The aim is the strain along [010] under uniaxial stress at which the minimum direct gap of Ba2SrTi3O9 (Pmm2) comes to 2.29 eV, within 0.01 eV. The runs use PBE in CP2K 2026.2. Only the settings -1, 0, +1 and +2 % can be computed.

The first run, at +1 %, gives 2.33 eV.

Above the target, and with one run the way to go is unclear. The run at −1 % gives 2.41 eV.

A straight line through the last two runs reaches the target at about +2.0 %. The nearest available setting, +2 %, gives 2.29 eV.

This matches the target within the tolerance. The search ends here, after three runs.